### The strain along [100] under uniaxial stress at which WMoN2 (Imm2) reaches a given uniaxial stress

Target: a uniaxial stress of 5.469 GPa for WMoN2 (Imm2), within 0.500 GPa. Variable: strain along [100] under uniaxial stress. Method: PBEsol in VASP. The calculations can be done at -1, -0.5, +0.5 and +1 % and at no other setting.

First run: -0.5 %, giving -2.696 GPa. Because more stretching needs more tensile stress and the current value is too low, the next setting to try is +0.5 %. This yields 2.648 GPa. Draw a straight line through the last two results. It meets the target at roughly +1.03 %. Next run: +1 %, giving 5.221 GPa. That meets the tolerance, and the search stops after three runs.